### Screening of crystals that contain cadmium for a target elastic constant C13

Calculations with Stillinger-Weber in LAMMPS were run one candidate at a time to find which of 15 crystals that contain cadmium gives an elastic constant C13 of 56 GPa within 1 GPa. From earlier calculations, the mean nearest-neighbour distance was available for every candidate:

```
candidate      structure  mean nearest-neighbour distance (Å)
HgCdSe2             P3m1                                2.623
Cd2HgSeS2          I-4m2                                2.550
CdZnS2             I-42d                                2.401
Cd8TeSe4S3          P3m1                                2.579
Cd2HgTe2Se          P3m1                                2.706
Cd4HgS5              I-4                                2.528
Cd7HgSe8            P3m1                                2.620
Cd4SeS3             P3m1                                2.535
Zn3Cd5SeS7          P3m1                                2.440
Cd3TeS2            I-4m2                                2.586
CdHgS2              P3m1                                2.529
ZnCd2HgSe4          P3m1                                2.553
Zn2CdHgS4            R3m                                2.397
CdHg4Te5             R3m                                2.798
Zn3Cd3TeSe3S2       P31m                                2.470
```

Among crystals that contain cadmium, earlier data showed mean nearest-neighbour distance and elastic constant C13 mostly moving in opposite directions: a larger mean nearest-neighbour distance usually meant a lower elastic constant C13. Candidates were picked accordingly. The initial candidate, Cd4SeS3, yielded an elastic constant C13 of 30 GPa. With the result too low, the search moved to a smaller mean nearest-neighbour distance: Zn2CdHgS4 (2.397 Å), which gave 56 GPa. The requirement was met, and no further crystals were examined.